**Screening crystals that contain tungsten by mean nearest-neighbour distance**

Which of 8 crystals that contain tungsten has a mean nearest-neighbour distance of 2.535 Å, within 0.010 Å? The mean nearest-neighbour distance is calculated for one candidate at a time with PBE in CP2K 2026.2.

The mean atomic mass of each candidate is listed below. These values are already known.

```
candidate     structure  mean atomic mass (u)
Al4Pt2W3           C222                116.62
Co3Ru3WMo            Pm                 94.97
Ti3WSi4              Pm                 54.97
VWSi2Ge2           Cmmm                 72.70
RuWSi      half-Heusler                104.33
K2WBr6            Fm-3m                 82.38
WMoO6                Pc                 46.97
TiWTe8             P422                125.25
```

The candidates are crystals that contain tungsten. In earlier results for such crystals, a higher mean atomic mass mostly went with a larger mean nearest-neighbour distance. This rule guides the search. The search starts with TiWTe8, whose mean nearest-neighbour distance is 2.865 Å. The value is too high. So the next pick is RuWSi, whose mean atomic mass is lower, at 104.33 u. It gives 2.521 Å. This is below the target. A candidate with a higher mean atomic mass is needed, and Al4Pt2W3 (116.62 u) is chosen. It gives 2.654 Å. After three runs, the search stops here. The wanted crystal should have a mean atomic mass from 104.33 u to 116.62 u. This follows from the results so far and the search rule. No remaining candidate lies in that window. The closest result was for RuWSi, with 2.521 Å.